This brief records a search among 11 crystals of three elements for a density of 8.72 g/cm³ (tolerance 0.30 g/cm³). Each candidate is calculated in turn with MACE 0.3.16 at the MACE-MPA-0 level.

The table below gives the known mean atomic mass for every candidate.

| candidate | mean atomic mass (u) |
|---|---|
| TaRuGe (P4/nmm) | 118.22 |
| KCO2 (Pbam) | 20.78 |
| ZrTiC2 (Pmmn) | 40.78 |
| TaNbN2 (Pmm2) | 75.47 |
| In3Ni4Ag3 (P2/m) | 90.28 |
| Co2BrN (P3m1) | 52.94 |
| Al2NiAg (R3m) | 55.13 |
| Cu4SnP10 (R3m) | 45.51 |
| CaCu2P2 (I4/mmm) | 45.82 |
| Sr2HgN2 (I4/mmm) | 80.77 |
| MgSiAs2 (P3m1) | 50.56 |

In earlier results for crystals of three elements, the mean atomic mass and the density mostly rise together, so that a higher mean atomic mass tends to accompany a higher density. This informs the choice of candidate.

For the first candidate, Al2NiAg, the density comes out as 6.08 g/cm³.

The last value being too low, Sr2HgN2 follows, with a higher mean atomic mass of 80.77 u. It returns 6.40 g/cm³.

Since the value falls short of the target, the next candidate has a higher mean atomic mass. This is In3Ni4Ag3 (90.28 u), which yields 8.60 g/cm³.

This crystal therefore meets the requirement, and the search concludes after three runs.